Here the goal is a net spin moment per atom of 1.1 μB, to within 0.1 μB, and the candidates are 12 crystals of space group Pmm2. Using WC in GPAW, we calculate them one at a time. Before these calculations, the structures had been relaxed with PBEsol. Earlier calculations already give the density of states near the Fermi level of each candidate, as listed below.

| candidate | DOS within 0.2 eV of the Fermi level (states/eV per atom) |
|---|---|
| HfFeCoNi | 0.94 |
| CoAg3 | 0.98 |
| Fe2NiPt | 0.89 |
| MnFeCoNi | 1.19 |
| VAgSeO | 0.47 |
| TiAlSb2O6 | 0.20 |
| CoCuAg2 | 0.94 |
| MgVPBr | 0.67 |
| MnCoNiPd | 0.89 |
| VAuSeO | 0.59 |
| CoNiSi2 | 0.39 |
| Co3Ir | 1.20 |

Earlier results for crystals of space group Pmm2 offer a useful guide: those with a higher density of states near the Fermi level mostly have a larger net spin moment per atom as well.

The search begins with MgVPBr, giving 0.7 μB.

Since the value falls short, we look for a higher density of states near the Fermi level and choose HfFeCoNi, with 0.94 states/eV per atom. Its result is 0.9 μB.

The value lies below the target. A crystal with a higher density of states near the Fermi level should help, so CoAg3 (0.98 states/eV per atom) is next, giving 0.4 μB.

So CoAg3 went the wrong way. The rule of thumb does not always hold, and the density of states near the Fermi level is only part of the picture. Since the value falls short, we look for a higher density of states near the Fermi level and choose Co3Ir, with 1.20 states/eV per atom. Its result is 1.1 μB.

With this result, the search is over: this is the crystal we wanted, found after four runs.